# Matching a wanted Fermi velocity within a set of crystals of space group I4/mmm

The search covered 10 crystals of space group I4/mmm, and the aim was a Fermi velocity of 6.5 ×10⁵ m/s, within 0.3 ×10⁵ m/s. The Fermi velocity was obtained for each candidate in turn with optB88-vdW in VASP. The calculations started from structures that had already been relaxed with PBEsol.

For every candidate, the mean atomic mass had been known beforehand. The values are given below.

| candidate | mean atomic mass (u) |
|---|---|
| In | 115 |
| In3Cu | 102 |
| In3Pd | 113 |
| Zr2Ag | 97 |
| Cr2Tl | 103 |
| In3Au | 135 |
| NbSi2 | 50 |
| VSi2 | 36 |
| TaSi2 | 79 |
| InHg2 | 172 |

Among crystals of space group I4/mmm, a higher mean atomic mass had mostly gone with a higher Fermi velocity in earlier results. The choice of candidates followed this trend. The first candidate was VSi2, whose Fermi velocity came out at 4.9 ×10⁵ m/s. As the value was below the target, NbSi2 was calculated next, having a higher mean atomic mass, 50 u. It gave 6.6 ×10⁵ m/s. It was thus the crystal that had been looked for, with a result matching the target of 6.5 ×10⁵ m/s.